We searched 10 crystals of space group I4mm that contain nitrogen for a crystal whose density equals 1.3 g/cm³ to within 0.1 g/cm³, calculating one candidate at a time with PET-OMat-S in UPET 0.3.1.

Known values of the mean atomic mass for all candidates were as follows.

| candidate | mean atomic mass (u) |
|---|---|
| Sc2AlGa2N5 | 33 |
| Ti2NbCN2 | 38 |
| HfTi3CrN5 | 44 |
| YScInN3 | 48 |
| HfTi3NbN5 | 49 |
| Ti2NbC2N | 38 |
| Li2PCN | 14 |
| Ti2TaC2N | 52 |
| Ti2VC2N | 31 |
| Sc2AlIn2N5 | 42 |

For crystals of space group I4mm that contain nitrogen, previous results indicated that a higher mean atomic mass was mostly accompanied by a higher density. This trend was used to choose the next candidate.

A first calculation for HfTi3CrN5 yielded a density of 7.4 g/cm³.

Since the value exceeded the target, the next candidate had a lower mean atomic mass. This was Li2PCN (14 u), which gave 1.3 g/cm³.

This crystal met the requirement, and the search ended after two runs.